The target is an ionisation energy of 5.85 eV, within 0.08 eV. The candidates are 13 films with (100) faces. Each run uses HSE06@PBE in GPAW 26.7.0 on one candidate. The structures used here come from an earlier relaxation with r2SCAN. For each candidate, the band gap is already known from previous calculations. The table collects these values.

| candidate | crystal structure | film | band gap (eV) |
|---|---|---|---|
| ZrSO(100) | P4/nmm | 7.2 Å | 2.98 |
| Al3As2P(100) | I-4m2 | 4.0 Å | 2.80 |
| MgZn2Te3(100) | Imm2 | 10.9 Å | 2.70 |
| InCl(100) | Cmcm | 4.3 Å | 3.29 |
| AlIn2Sb3(100) | I-4m2 | 4.6 Å | 1.61 |
| KMgBi(100) | P4/nmm | 12.2 Å | 0.90 |
| Ga2InAs2P(100) | Imm2 | 4.1 Å | 2.38 |
| PbHBrO(100) | Pnma | 7.3 Å | 3.88 |
| CsAuBr3(100) | I4/mmm | 11.5 Å | 1.61 |
| Si2Ge3Sn(100) | I-4m2 | 4.1 Å, H-capped | 2.12 |
| RbKS3(100) | Cmc2_1 | 14.7 Å | 2.41 |
| AlGa2N3(100) | Cmc2_1 | 14.2 Å | 3.63 |
| Zn2CdS3(100) | Cmc2_1 | 11.9 Å | 3.27 |

For films with (100) faces, earlier results link band gap and ionisation energy. A higher value of one mostly comes with a higher value of the other. The choice of candidates follows this. The search starts with RbKS3(100). The result is 5.28 eV. The value is below the target. The next candidate should have a larger band gap. ZrSO(100) has 2.98 eV, and it gives 6.42 eV. A linear estimate gives about 2.69 eV for the band gap. Among the remaining crystals, MgZn2Te3(100) at 2.70 eV is nearest. It gives 5.84 eV. This value is close enough to the target. No further crystal is checked.